Searching over biaxial strain in the (0001) plane for a target in-plane stress in NbWTe2Se2 (P3m1)

The aim here is to find the biaxial strain in the (0001) plane that gives NbWTe2Se2 (P3m1) an in-plane stress of 1.4 GPa, within 0.3 GPa. I ran the calculations with rev-vdW-DF2 in VASP. Runs can be done at -1.6, -0.8, +0.8 and +1.6 % and at no other setting.

I began with a run at +1.6 % and got 2.5 GPa.

At this point the result was too high. It is known that more stretching needs more tensile stress, and that told me which side to search on. The next setting was +0.8 %, with a result of 1.3 GPa.

Since this lies within the tolerance, no further runs were needed. The search took two runs in total.

By interpolating between the runs, I place the exact target of 1.4 GPa at about +0.867 %.